We seek the strain along [001] under uniaxial stress at which SnC3 (P-4m2) has a uniaxial stress of 3.8 GPa, to within 0.7 GPa, and we use PBE in VASP to find it. The setting must come from the list -1.6, -0.8, +0.8 and +1.6 %, as these are the only values at which a run is possible.

At +1.6 %, the starting point, the calculation yields 6.6 GPa. So far the value is too high. Given that more stretching needs more tensile stress, the search turns to +0.8 %, where the calculation yields 3.3 GPa.

This lies within the tolerance, and the search ends after two runs. Interpolating between the runs, we expect exactly 3.8 GPa at about +0.921 %.